Candidates are taken from 14 films that contain aluminium and calculated one by one with GPAW at the PBE level, until one has an ionisation energy within 0.05 eV of 5.76 eV. Crystal structures were relaxed with PBEsol before these calculations.

Values of the band gap, known from earlier calculations, are:

```
candidate        crystal structure                    film  band gap (eV)
Al2Ga3Sb5(100)                Imm2                   8.7 Å            0.7
GaAlP2(100)                 Pmn2_1                   5.8 Å            1.2
Al2PN(11-20)                   R3m                   6.9 Å            1.4
AlGa2N3(10-10)                   –  8 Å, Al at the surface            1.9
InAlN2(11-20)                  R3m                   8.2 Å            0.9
Al3In2P5(100)                 Imm2                   6.0 Å            0.5
AlGa2Sb3(010)                 Imm2                  19.5 Å            0.6
Al2GaAs2P(100)                Imm2                   7.9 Å            1.1
ScAlO3(11-20)                  R3c                  10.1 Å            3.9
Y2ScAlN4(11-20)                  –  8 Å, Al at the surface            1.5
GaAlN2(010)                 Pmc2_1                   5.4 Å            2.4
AlGaSbAs(11-20)               P3m1                   6.3 Å            0.5
AlGa5P6(010)                    Cm                  17.3 Å            1.1
Al3GaP4(010)                    Cm                   5.8 Å            1.2
```

Earlier results for films that contain aluminium show that those with a larger band gap mostly have a higher ionisation energy. This guides the choice of candidates. First calculated: GaAlP2(100), with an ionisation energy of 5.62 eV. The value is too low. Y2ScAlN4(11-20), whose band gap is larger at 1.5 eV, is calculated next and gives 3.42 eV. For Y2ScAlN4(11-20), the deviation from the target increased despite the trend in band gap. The rule of thumb does not hold in every case. Since the value is below the target, ScAlO3(11-20) is chosen for its larger band gap (3.9 eV). Result: 6.71 eV. The value is too high. GaAlN2(010), whose band gap is smaller at 2.4 eV, is calculated next and gives 5.77 eV. This crystal is the one that was looked for.